**Locating the biaxial strain in the (0001) plane at which Zn2GaIn3O8 (R-3m) attains a required mean nearest-neighbour distance**

To identify the biaxial strain in the (0001) plane giving a mean nearest-neighbour distance of 2.044 Å (tolerance 0.002 Å) for Zn2GaIn3O8 (R-3m), we performed r2SCAN calculations in VASP 6.6.1 at several settings. Runs are available at -2.4, -1.2, 0, +1.2 and +2.4 % and at no other settings.

The first run, at -1.2 %, gives 2.032 Å.

Given that stretching a crystal usually moves its atoms apart, and that the value found so far is too low, the search continues at +1.2 %. The result there is 2.050 Å.

From the last two runs, a linear estimate puts the target at approximately +0.4 %. At 0 %, the closest available setting, the value is 2.043 Å.

This meets the target within the tolerance, and the search is therefore complete.